Search over biaxial strain in the (0001) plane for a target minimum direct gap of In2SeS (P-6m2)

A search was made for the biaxial strain in the (0001) plane that brought the minimum direct gap of In2SeS (P-6m2) to 0.55 eV, within 0.03 eV, using calculations with PBE+D3(BJ) in GPAW. No settings other than -1.6, -0.8, 0, +0.8 and +1.6 % could be used for the runs.

The initial setting was +1.6 %, for which 0.25 eV was obtained.

Because the opening run sat at an extreme of the range and its result fell short of the target, the search continued from the one side left open. Setting +0.8 % was tried next and yielded 0.39 eV.

From a linear estimate based on the last two runs, the target was expected at about -0.11 %. The next run, at 0 %, gave 0.53 eV.

The value was within the tolerance, so the search concluded after three runs.

The runs described above are listed below in the order in which they were made.

```
strain (%),minimum direct gap (eV)
1.6,0.25
0.8,0.39
0,0.53
```